Adjusting strain along [11-20] under uniaxial stress to set the density of Ga2PN (P3m1)

The question is at which strain along [11-20] under uniaxial stress the density of Ga2PN (P3m1) equals 4.740 g/cm³, to within 0.004 g/cm³. It is answered by PET-OMat-S calculations carried out in UPET. Runs are available only at the following settings: -1.5, -0.75, 0, +0.75 and +1.5 %.

First run: setting 0 %, result 4.759 g/cm³. The current result is too high. It is known that stretching a crystal usually lowers its density. Accordingly, +1.5 % is chosen next. Result: 4.718 g/cm³. The last two results, joined by a straight line, put the target near +0.70 %. The run is made at +0.75 %, the closest available setting, and gives 4.738 g/cm³. The tolerance is met. No further runs are made.